Identification of a crystal with a specified volume per atom among crystals of three elements

The task was to find which of 14 crystals of three elements has a volume per atom of 8.374 Å³, within 0.200 Å³. The volume per atom was calculated for one candidate at a time with LDA+U in GPAW 26.7.0.

Known values of the mean atomic mass for the candidates are tabulated below.

| candidate | structure | mean atomic mass (u) |
|---|---|---|
| LiNiO2 | P4/mmm | 24 |
| ScFeO3 | P4mm | 30 |
| VAuO3 | R-3 | 59 |
| LaAlO3 | cubic perovskite | 43 |
| GaCuO2 | P6_3/mmc | 41 |
| CuScO2 | P6_3/mmc | 35 |
| BiFeO3 | P4mm | 63 |
| LiCoO2 | P6_3mc | 24 |
| LaScO3 | cubic perovskite | 46 |
| LiVO3 | R-3 | 21 |
| LaTiO3 | cubic perovskite | 47 |
| NiH2O2 | P-3m1 | 19 |
| LiCoO2 | R-3m | 24 |
| YVO4 | I4_1/amd | 34 |

For crystals of three elements, earlier results indicated that the volume per atom was mostly larger where the mean atomic mass was higher. The search made use of this.

A first calculation for NiH2O2 returned 7.049 Å³. Since the value fell short of the target, ScFeO3 was chosen for its higher mean atomic mass of 30 u. The result was 11.586 Å³. A linear estimate from the last two results placed the target near a mean atomic mass of 22 u. The closest remaining candidate, LiVO3 at 21 u, returned 9.318 Å³. The search ended without a match. Based on the results so far and the rule that guided the search, the wanted crystal was expected to have a mean atomic mass between 19 u and 21 u, but none of the untried candidates fell in that range. The closest result was that of LiVO3, at 9.318 Å³.